Pressure as a handle on the lattice parameter b of LiTi3O4 (Cmmm)

The goal is to find the pressure at which the lattice parameter b for LiTi3O4 (Cmmm) comes to 8.064 Å, within 0.010 Å. I ran PBE calculations in the unnamed code at several settings. The calculations can only be done at 0, 5, 10, 15 and 20 GPa. Any answer has to come from that set.

I started at 0 GPa and got 8.284 Å. The value so far is too high. Since pressure usually shortens the lattice parameters, the next setting to try is 5 GPa, which gave 8.223 Å. The linear estimate from the last two runs is about 18.0 GPa. I used the nearest available setting, 20 GPa, and got 8.071 Å. This one is inside the tolerance, which ends the search.